### Setting the volume per atom of MoP (WC type) by biaxial strain in the (0001) plane

Which biaxial strain in the (0001) plane gives MoP (WC type) a volume per atom of 13.818 Å³? A deviation of up to 0.020 Å³ is accepted. The volume per atom is calculated with WC in Quantum ESPRESSO 7.5. The choice of setting is limited to -2.4, -1.6, -0.8 and 0 %.

We start at 0 % and get 14.285 Å³. The result is too high, and stretching a crystal usually gives it more volume. So −0.8 % is the next setting. It yields 14.130 Å³. A linear estimate from the last two points gives about −2.41 %. We run the closest available setting, −2.4 %, and get 13.831 Å³. That is within the tolerance, so no further run is needed. Total: three runs.